Our question: at what biaxial strain in the (110) plane does the density of Si3Sn (P-4m2) reach 3.67 g/cm³, within 0.01 g/cm³? We answer it with PBEsol calculations in VASP. The available settings are -1, 0, +1 and +2 %. No values in between can be computed here.

We start at 0 %. The result is 3.63 g/cm³.

So far the value is too low. Since stretching a crystal usually lowers its density, the search moves to -1 %. That run gives 3.67 g/cm³. This is close enough to the target of 3.67 g/cm³. We stop here.